**A target density among crystals of space group I4_1/amd**

This brief searches 11 crystals of space group I4_1/amd for a density of 6.167 g/cm³ within 0.100 g/cm³. Candidates are calculated one by one with PBE in CP2K 2026.2. The mean atomic mass of each candidate is already known and is listed below.

```
candidate  mean atomic mass (u)
CaWO4                     47.99
RhO2                      44.97
LuAsO4                    52.31
NaMo2O4                   39.84
HfSnO4                    60.20
YTaO4                     55.64
Ge                        72.63
ZnHgF4                    56.99
SiGe2                     57.78
NiCu                      61.12
BaAg4N2                   85.26
```

In crystals of space group I4_1/amd, as earlier results show, a higher density mostly accompanies a higher mean atomic mass. The search uses this as a guide. A first calculation, for NaMo2O4, gives 5.559 g/cm³. The result falls short, so a higher mean atomic mass is tried: CaWO4, at 47.99 u, gives 5.125 g/cm³. The rule of thumb fails for CaWO4, whose result lies further from the target. The mean atomic mass is not the only factor. The search goes on. As the value is below the target, SiGe2 is chosen next for its higher mean atomic mass of 57.78 u. It yields 4.221 g/cm³. Against the rule of thumb, SiGe2 lands further from the target. The mean atomic mass alone does not decide the outcome, and the search goes on. As the value is below the target, Ge is chosen next for its higher mean atomic mass of 72.63 u. It yields 6.187 g/cm³. The search ends with this crystal, which meets the target after four runs.